Here we're looking for the share of B replaced by Al that gives BN (wurtzite) a band gap of 4.55 eV, within 0.06 eV. The calculations are done with PBE in the unnamed plane-wave code. The runs are limited to 0, 16.7, 66.7, 83.3 and 100 %, with nothing in between.

At 66.7 %, the result is 4.67 eV. That's too high, and from one run we can't tell which way to go, so we try 16.7 %. It gives 5.17 eV.

From a straight line through the last two runs, the target should be around 79 %. We run at 83.3 %, the nearest available setting, and get 4.37 eV. We end up between 66.7 % and 83.3 %, two adjacent settings whose results straddle 4.55 eV. Neither is close enough. If we pick the nearer, that's 66.7 % at 4.67 eV, and a straight line between the two results crosses the target at around 73 %.